Screening crystals that contain silicon by band gap

The task is to find, among 10 crystals that contain silicon, one whose band gap is 5.30 eV within 0.20 eV. The band gap comes from RPBE+D3 calculations in VASP, run for one candidate at a time. All geometries come from an earlier relaxation with PBEsol.

For each candidate the mean atomic mass is already available, as listed here.

| candidate | structure | mean atomic mass (u) |
|---|---|---|
| Mg2SiGeN4 | Pc | 26 |
| Si2N2O | Cmc2_1 | 20 |
| Si3As4 | P31c | 55 |
| Si3Sb4 | P31c | 82 |
| Lu2Al2SiGe | Imm2 | 84 |
| Si3Ge3N8 | C2 | 30 |
| Si3N4 | P31c | 20 |
| SiO2 | rutile | 20 |
| In2SiGeO7 | Cm | 40 |
| SiC | P6_3mc | 20 |

Among crystals that contain silicon, a higher mean atomic mass has mostly gone with a smaller band gap in earlier results, so the next candidate is chosen accordingly. The first candidate is Mg2SiGeN4, with a band gap of 3.53 eV. That is too low, so the next pick has a lower mean atomic mass: Si2N2O, with 20 u. It gives 5.22 eV. Si2N2O meets the target of 5.30 eV with 5.22 eV, after two runs.